The aim is to find, among 10 crystals that contain tin, a crystal whose effective electron mass comes to 0.45 mₑ within 0.01 mₑ. The effective electron mass of one candidate at a time is calculated with WC in SIESTA 5.4.2. The geometries come from an earlier relaxation with r2SCAN and were kept as they were for the present calculations.

Earlier calculations supply the minimum direct gap of the candidates, and the table below gathers these values.

| candidate | minimum direct gap (eV) |
|---|---|
| HfSiSn2O8 (Cmmm) | 2.0 |
| HfSn3O8 (C222) | 2.3 |
| SiGeSn2O8 (Cmmm) | 1.3 |
| Li8GeSnO8 (Amm2) | 3.3 |
| KYSn2O6 (P4/mmm) | 2.1 |
| ZrHfSn2O8 (P422) | 2.9 |
| Ca3HfSnO7 (I4mm) | 3.4 |
| BaSn2PbO6 (P4/mmm) | 1.5 |
| WSnO5 (Cm) | 2.0 |
| BaAg2SnS4 (I222) | 1.0 |

In earlier results for crystals that contain tin, a larger effective electron mass mostly appears together with a larger minimum direct gap, and the search used this relation to decide which candidates to calculate.

1. The search begins with Li8GeSnO8, and the calculation gives 0.56 mₑ.
2. To bring the value down, the search turns to ZrHfSn2O8, which has a smaller minimum direct gap of 2.9 eV. Its result is 0.45 mₑ.

This crystal is therefore the one the search was looking for, found after two runs.